The task is to find the biaxial strain in the (0001) plane at which GaBP2 (P3m1) has a band gap of 0.345 eV, to within 0.020 eV. Calculations with LDA, run in CP2K, are used for this. The crystal structures were relaxed beforehand with PBEsol. The setting can take only the values -2, 0, +1 and +2 %, and each run uses one of these.

The first run, at 0 %, gives 0.235 eV.

The target is higher than this. A second run, at -2 %, is needed to see in which direction to proceed, and it gives 0.000 eV.

A straight line through the last two runs reaches the target at about +0.9 %. The nearest available setting is +1 %, which gives 0.344 eV.

The target is reached within the tolerance after three runs, and the search ends here.

The table that follows summarizes every run above, ordered as performed.

| strain (%) | band gap (eV) |
|---|---|
| 0 | 0.235 |
| -2 | 0.000 |
| 1 | 0.344 |